We want to find the volume per atom at which HfN (CsCl type) has a pressure of −7.2 GPa, give or take 0.2 GPa. To do so, we run calculations with PBEsol in VASP 6.6.1. The calculations can only be carried out at a fixed set of settings, namely 9.868, 10.864, 11.053, 11.081 and 11.298 Å³.

At 11.053 Å³, the starting point, the result is −6.7 GPa. It is known that a smaller volume means a higher pressure. Because the result obtained so far is too high, the next run uses 11.081 Å³, and it yields −7.3 GPa. With this, the target of −7.2 GPa is met within the tolerance, and no further runs are needed. Interpolated between the runs, the point of exactly −7.2 GPa lies near 11.0763 Å³.